The task is to find, among 8 crystals that contain nitrogen, a crystal with a maximum zone-centre phonon frequency without LO shift of 1207 cm⁻¹ give or take 20 cm⁻¹. We work through the candidates one by one, using PET-OMat-S+D3(BJ) in UPET.

The table below lists the mean atomic mass of each candidate, which is already known.

```
candidate         mean atomic mass (u)
Hf2BrN2Cl (R3m)                  83.39
Sc4Al2GaN7 (R3m)                 28.68
Sc2Al3B3N8 (Pm)                  19.71
Y2ScInN4 (R3m)                   49.20
YSc5N6 (P4/mmm)                  33.14
InB5P3N3 (Amm2)                  25.32
In6As5N (P31m)                   89.79
B2PN (C2/m)                      16.65
```

Earlier results for crystals that contain nitrogen show that those with a higher mean atomic mass mostly have a lower maximum zone-centre phonon frequency without LO shift. We use this to guide the choice among the candidates.

The first candidate is Y2ScInN4, and its maximum zone-centre phonon frequency without LO shift comes out at 592 cm⁻¹.

The value lies below the target, so we turn to B2PN, whose mean atomic mass of 16.65 u is lower. It comes out at 1215 cm⁻¹.

This is the crystal that meets the target, found after two runs.